Which of these 8 crystals of space group R3m that contain sulfur has a band gap of 1.569 eV, within 0.070 eV? We find out by running PBE in ABINIT 10.8.3 on one candidate at a time. We don't relax the structures in these runs. That step uses PBEsol, a different method, and happens first.

For each candidate, the mean atomic mass is already known. Here it is:

| candidate | mean atomic mass (u) |
|---|---|
| MgCdSeS | 61.94 |
| BaMgSO | 52.42 |
| Zn2SeS | 60.45 |
| MgZnSeS | 50.18 |
| Cd2SeS | 83.96 |
| ZnS | 48.72 |
| Zn3BeSeS3 | 47.54 |
| Hg2SeS | 128.05 |

If we look at earlier results for crystals of space group R3m that contain sulfur, a higher mean atomic mass mostly comes with a smaller band gap. We choose the next candidate with that in mind.

We try BaMgSO first and find 2.649 eV.

That is too high, so we pick a crystal with a higher mean atomic mass: Cd2SeS, at 83.96 u, which gives 0.710 eV.

Fitting a straight line to the last two results, we land at a mean atomic mass of roughly 69.99 u. Among those left, MgCdSeS is closest with 61.94 u, and it gives 0.783 eV.

Since we're below the target, we try Zn2SeS, with its lower mean atomic mass of 60.45 u. It gives 1.531 eV.

Here we find it: this is the crystal we are after.